Which of 9 crystals of space group P-43m has a longitudinal speed of sound of 5.610 km/s, within 0.070 km/s? The longitudinal speed of sound is calculated with PBEsol in VASP, one candidate at a time.

From earlier calculations, the volume per atom is known for each candidate. The values are:

| candidate | volume per atom (Å³) |
|---|---|
| NaSrIn3P4 | 27.244 |
| Mg3HgTe4 | 33.677 |
| In4As3P | 27.498 |
| Ga3InAs4 | 23.992 |
| ZrTi3Ni4Sn4 | 17.329 |
| ScB3N4 | 7.741 |
| Li4Zn4As3P | 16.508 |
| Nb3VFe4Sb4 | 16.702 |
| Ti4PdPt3Si4 | 16.538 |

The choice of the next candidate follows a trend from earlier results for crystals of space group P-43m: where the volume per atom is larger, the longitudinal speed of sound is mostly lower.

1. The first candidate is NaSrIn3P4. Its longitudinal speed of sound comes out as 4.044 km/s.
2. Below target, so the next candidate is Ga3InAs4, with a smaller volume per atom of 23.992 Å³. It gives 4.554 km/s.
3. Linear estimate from the last two results: a volume per atom of about 17.258 Å³. The closest remaining candidate is ZrTi3Ni4Sn4, at 17.329 Å³. Result: 5.588 km/s.

This crystal is the one sought, and the search stops after three runs.